Locating a target density within crystals that contain niobium

Among 12 crystals that contain niobium, one with a density of 7.042 g/cm³, within 0.200 g/cm³, is sought. The density is calculated for one candidate at a time at the SCAN level with VASP. The candidates are listed below together with their known mean atomic masses.

| candidate | structure | mean atomic mass (u) |
|---|---|---|
| NbW2 | cubic Laves | 153.5 |
| LaNbO4 | P-4m2 | 49.3 |
| TaNbC2 | P-6 | 74.5 |
| NbAlO4 | P-4m2 | 30.6 |
| Ba2NbBiO6 | P4/mmm | 67.3 |
| TaNb3N4 | Pmm2 | 64.5 |
| NbO | Pm-3m | 54.5 |
| NbAg | Cmmm | 100.4 |
| NbCu | WC type | 78.2 |
| NbSiC2 | P6_3mc | 36.3 |
| TiNbW2C4 | Pmm2 | 69.6 |
| NbCu3Se4 | P-43m | 74.9 |

Among crystals that contain niobium, a higher density has mostly been found together with a higher mean atomic mass in earlier work. The selection is guided accordingly.

NbAlO4 is calculated first and gives 5.209 g/cm³. Since this result is too low, a crystal with a higher mean atomic mass is selected next: LaNbO4, with 49.3 u, which gives 6.529 g/cm³. A straight line through the last two results places the target at a mean atomic mass of about 56.6 u. Of the remaining candidates, NbO (54.5 u) lies closest and gives 7.109 g/cm³. With this value, the target of 7.042 g/cm³ is reached, and this crystal was taken as the answer after three runs.